Which pressure gives Cu2NF (P-4m2) a Fermi velocity of 3.548 ×10⁵ m/s, within 0.008 ×10⁵ m/s? Runs with revPBE+D3 in GPAW are used to find it. Runs are available only at 0, 5, 10 and 15 GPa.

The search starts at 0 GPa. The result is 3.394 ×10⁵ m/s.

The starting setting was the most extreme one available. Its value fell short of the target. Settings on the far side do not exist, so the search moved the other way. With 5 GPa, the value is 3.456 ×10⁵ m/s.

The last change helped, but not enough. The next setting is 10 GPa. There the value is 3.504 ×10⁵ m/s.

A straight line through the last two runs reaches the target at about 14.6 GPa. The nearest available setting is 15 GPa. It gives 3.545 ×10⁵ m/s.

This value lies close enough to the target of 3.548 ×10⁵ m/s. The search is complete.

The following table gives every run from the text above. The rows follow the order of the runs.

\begin{tabular}{lr}
\hline
pressure (GPa) & mean Fermi velocity (×10⁵ m/s) \\
\hline
0 & 3.394 \\
5 & 3.456 \\
10 & 3.504 \\
15 & 3.545 \\
\hline
\end{tabular}